**Selection of a crystal with a chosen Debye temperature from crystals that contain platinum**

Among 11 crystals that contain platinum, one is sought whose Debye temperature equals 380 K to within 5 K. Candidates are calculated one by one with EAM in LAMMPS. The volume per atom of each candidate is known from earlier calculations and is listed below.

| candidate | structure | volume per atom (Å³) |
|---|---|---|
| Fe2Co3Ni6Pt | Pm | 11.2 |
| Pd5Pt3 | R-3m | 14.7 |
| NiCu7Ag2Pt2 | Pmm2 | 12.9 |
| CuAgPt2 | P4/mmm | 14.2 |
| Fe2Co3Pt | P-3m1 | 11.4 |
| Ta8Ni3Pt | Ibam | 16.0 |
| Ta2Pt | I4/mcm | 17.8 |
| Fe7PdPt8 | Cmmm | 13.1 |
| TaPt2W5 | P-4m2 | 16.8 |
| CoNiPt2 | R-3m | 12.8 |
| CoNiPt2 | Pmmm | 12.8 |

Earlier results for crystals that contain platinum show that those with a larger volume per atom mostly have a lower Debye temperature. This guides the choice.

For the first candidate, Fe7PdPt8, the calculated Debye temperature is 277 K.

The result falls short of the target. The next candidate should have a smaller volume per atom, and Fe2Co3Ni6Pt, at 11.2 Å³, is chosen. It yields 377 K.

This is the crystal sought. The search ends after two runs.